The aim is to find, among 12 crystals of space group C2 that contain nitrogen, a crystal whose band gap is 1.47 eV to within 0.10 eV. Candidates were calculated one after another using LDA in SIESTA 5.4.2. The mean atomic mass is available for all candidates and is tabulated here.

| candidate | mean atomic mass (u) |
|---|---|
| Al2B3N5 | 16 |
| SiGe3Sn2N8 | 43 |
| TaNbCN | 75 |
| AlIn3As2N2 | 69 |
| Sc2B3N5 | 19 |
| Hf3Ge3N8 | 62 |
| Si3Ge3N8 | 30 |
| Ta3Nb3PN5 | 77 |
| HfSi2Ge3N8 | 40 |
| Ga2In8As8PN | 85 |
| Hf2SiGe3N8 | 51 |
| ZrHfTi4N6 | 45 |

Among crystals of space group C2 that contain nitrogen, a higher mean atomic mass has in earlier results mostly gone together with a smaller band gap, and the search makes use of this.

1. For Ta3Nb3PN5, the first candidate, the calculated band gap is 0.00 eV.
2. To raise the result, a candidate with a lower mean atomic mass is needed. Hf2SiGe3N8, at 51 u, gives 2.91 eV.
3. Linear estimate from the last two results: a mean atomic mass of about 64 u. The closest remaining candidate is Hf3Ge3N8, at 62 u. It gives 1.54 eV.

This crystal meets the target within the tolerance and is the one sought.